Among 10 crystals that contain sulfur, we want one with an elastic constant C11 of 109.5 GPa, give or take 2.0 GPa. The calculations use PET-OMAD-S in UPET and treat one candidate per run.

Earlier calculations have already provided the volume per atom of these candidates. They are listed here.

| candidate | structure | volume per atom (Å³) |
|---|---|---|
| Hg2TeS | R3m | 29.879 |
| Mg2ZrTiS6 | R3 | 19.653 |
| CuAg2PS4 | I-4 | 19.243 |
| Zn5CdS6 | P3m1 | 20.093 |
| SnPbS4 | I-4 | 27.529 |
| Zn4CdSe4S | R3m | 22.790 |
| MgCd4SeS4 | I-4m2 | 24.910 |
| In3SbS3 | R3c | 24.541 |
| CoSbS | P2_13 | 15.918 |
| TlBiS2 | R-3m | 26.052 |

In earlier results for crystals that contain sulfur, the elastic constant C11 has mostly been lower where the volume per atom is larger, so the volume per atom serves as a guide for picking candidates.

We start with MgCd4SeS4, which gives 84.5 GPa.

The target lies above this result, so the search continues with In3SbS3, which has a smaller volume per atom of 24.541 Å³. It yields 79.8 GPa.

Here the rule of thumb fails: the result for In3SbS3 lies further from the target. The volume per atom is only part of the picture, and the search continues. Since the value is too low, we pick Zn4CdSe4S, whose volume per atom is smaller at 22.790 Å³. The calculation gives 98.8 GPa.

The result is below the target. We move to a crystal with a smaller volume per atom, Zn5CdS6 at 20.093 Å³, and obtain 110.4 GPa.

That settles it after four runs: this crystal is the one we were looking for.